## Matching of a target Debye temperature within a set of crystals that contain germanium

Among 12 crystals that contain germanium, the one with a Debye temperature of 608.0 K, within 10.0 K, is sought. The Debye temperature is calculated for one candidate at a time with PBEsol in GPAW. Known values of the mean atomic mass are collected for every candidate in the table below.

| candidate | mean atomic mass (u) |
|---|---|
| Si9GeSn2 (P31m) | 46.9 |
| Si2Ge3Sn (Cm) | 65.5 |
| ZnGeO2 (Pm) | 42.5 |
| Sr3Ga3SiGe2H3 (R3) | 54.0 |
| GeO2 (C2/m) | 34.9 |
| GeC3O8 (C2) | 19.7 |
| BaGeO3 (cubic perovskite) | 51.6 |
| TiTaSi2Ge2 (F222) | 71.7 |
| GePbC2 (P-4m2) | 76.0 |
| Ge5Te4S (Cm) | 90.6 |
| Fe3Ge (Cu3Au type) | 60.0 |
| Ge3Pb (P-4m2) | 106.3 |

For crystals that contain germanium, a higher mean atomic mass has been found in earlier results to go mostly with a lower Debye temperature, and the selection was guided accordingly. For Si9GeSn2, the first candidate, the Debye temperature is calculated to be 429.7 K. As the value falls short of the target, a candidate with a lower mean atomic mass is chosen, namely GeC3O8 (19.7 u), which yields 722.1 K. Assuming a linear relation between the last two points, the target corresponds to a mean atomic mass of roughly 30.3 u. Among the candidates left, GeO2 is closest at 34.9 u, and it yields 604.6 K. This is within the tolerance of the target, 608.0 K, and this crystal is therefore identified as the one sought. The search ended after three runs.